The goal here is to find the pressure at which MgSnS2 (P4mm) has a mean nearest-neighbour distance of 2.544 Å, within 0.001 Å. We answer this with rev-vdW-DF2, using VASP. The set of allowed settings is limited to 0, 1, 2 and 4 GPa.

A first calculation at 2 GPa yields 2.539 Å.

At this point the value is too low. It is known that pressure usually brings the atoms closer together, so the search moves to 1 GPa. The result there is 2.545 Å. With this result close enough to 2.544 Å, the search ends after two runs.